Using GFN1-xTB in tblite, the Debye temperature is calculated for one candidate after another, in order to find which of 12 crystals of space group P3m1 reaches 392.0 K within 20.0 K.

The table below lists the mean atomic mass of each candidate, which is already known.

```
candidate	mean atomic mass (u)
NbSi5C6	25
Al3AsP2	36
SiGe2Sn3	88
Ge3C	57
Ga3AsP2	58
Ga3InAs4	78
TaSi5C6	33
Al2GaIn3P6	54
SiGe	50
In3AsP2	80
Al2GaAs3	58
AlIn5P6	66
```

Among crystals of space group P3m1, the Debye temperature has in earlier results mostly fallen as the mean atomic mass rises, and the search is guided accordingly.

1. The first candidate is Al2GaIn3P6, whose Debye temperature comes out as 325.9 K.
2. As the value falls short of the target, the next candidate should have a lower mean atomic mass. This is SiGe, at 50 u, which gives 380.1 K.

This crystal therefore satisfies the condition, and the search ends after two runs.